The question was at which share of In replaced by Al the lattice parameter c of In4AsP3 (Amm2) reached 11.643 Å, within 0.040 Å. We answered it with PBEsol calculations in GPAW 26.7.0. The available settings were 0, 25, 50, 75 and 100 %. No others could be used.

The search began at 50 %, which gave 11.424 Å.

The value lay below the target. One run could not tell us which way to move. At 0 %, we got 11.831 Å.

A linear estimate put the target at about 23 %. The next run used 25 %, the nearest setting. Result: 11.632 Å.

That met the tolerance. The search was over after three runs.